I search 12 crystals that contain phosphorus for a bulk modulus of 46.00 GPa, within 6.00 GPa. Each candidate gets its own PET-OMAD-S calculation in UPET 0.3.1.

Earlier calculations give the formation energy for each candidate, listed below.

```
candidate	structure	formation energy (eV/atom)
GaAlP2	P-4m2	-0.4823
La4SbP3	Pm-3m	-1.2574
AlGa7As6P2	Cm	-0.3438
TaVWP3	Cm	-0.8187
Zr4As5P3	Pm	-0.9699
Al2PN	Cm	-0.7543
Ga3In3SbAs2P3	Cm	-0.1818
Zn2Sn2SbP3	C2	-0.1174
Al2In2As3P	Pmm2	-0.3177
Ta3Nb3P4N2	C2	-0.9001
Al3Ga3Sb2As2P2	Pm	-0.2738
In4Sb3P	P-43m	-0.0798
```

Among crystals that contain phosphorus, a higher formation energy mostly goes with a lower bulk modulus, according to earlier results. That guides which candidate I try.

I start with GaAlP2, which gives 80.56 GPa. Since the result lies above the target, I pick Al3Ga3Sb2As2P2, whose formation energy is higher at −0.2738 eV/atom. It gives 61.48 GPa. A linear estimate places the target at a formation energy near −0.1046 eV/atom. Among the remaining crystals, Zn2Sn2SbP3 with −0.1174 eV/atom is closest. It gives 62.32 GPa. The value for Zn2Sn2SbP3 moves away from the target, which shows that the formation energy is not the whole story. Since the result lies above the target, I pick In4Sb3P, whose formation energy is higher at −0.0798 eV/atom. It gives 47.17 GPa. This lies within the tolerance, so the search ends with this crystal after four runs.